From a set of 13 crystals that contain silicon, a crystal with an effective electron mass of 0.351 mₑ is sought, with a tolerance of 0.050 mₑ. The effective electron mass is computed for one candidate at a time using PBEsol in SIESTA. The atomic positions and cell parameters were fixed at the result of a preceding relaxation with PBE.

The minimum direct gap of each candidate is known from earlier calculations and is listed below.

| candidate | structure | minimum direct gap (eV) |
|---|---|---|
| Zr2SiSnO8 | I-4m2 | 3.3 |
| Si2GeN4 | Cc | 3.3 |
| SiGeN2O | P2_1 | 3.6 |
| ScTaSi2O8 | I-4m2 | 3.7 |
| Hf2Si3C5 | P3m1 | 1.1 |
| SnSiO4 | Cc | 3.1 |
| Si5SnC6 | P3m1 | 2.5 |
| Si2SnO6 | C222 | 3.1 |
| VCoSi | half-Heusler | 1.0 |
| Si5GeC6 | P3m1 | 3.0 |
| ZnSiN2 | P3m1 | 0.7 |
| Zr6SiGeO16 | C2 | 4.0 |
| Si6SnC7 | R3m | 2.3 |

Earlier results for crystals that contain silicon show that those with a larger minimum direct gap mostly have a larger effective electron mass. This relation is used to guide the choice of candidates.

For Si5GeC6, the first crystal considered, the calculation gives 0.428 mₑ.

The target has been exceeded, which calls for a smaller minimum direct gap. The next candidate is Si5SnC6, with 2.5 eV, and the result is 0.446 mₑ.

Against the expected trend, Si5SnC6 lies further from the target than before. The minimum direct gap evidently does not determine the result alone, and the search proceeds. Being above the target, this result points to a crystal with a smaller minimum direct gap. Si6SnC7, whose minimum direct gap is 2.3 eV, gives 0.413 mₑ.

Since the result exceeds the target, the next candidate should have a smaller minimum direct gap. Hf2Si3C5, at 1.1 eV, is selected and yields 0.591 mₑ.

For Hf2Si3C5, the value departs from the target rather than approaching it. This indicates that other factors besides the minimum direct gap play a role. The search goes on. As the result is too high, a candidate with a smaller minimum direct gap is taken next. For ZnSiN2 (0.7 eV), the calculation gives 0.217 mₑ.

A linear estimate from the two most recent results puts the target near a minimum direct gap of 0.8 eV. The nearest remaining candidate is VCoSi (1.0 eV), which yields 0.353 mₑ.

With this result the search is complete after six runs. The crystal matches 0.351 mₑ within the tolerance.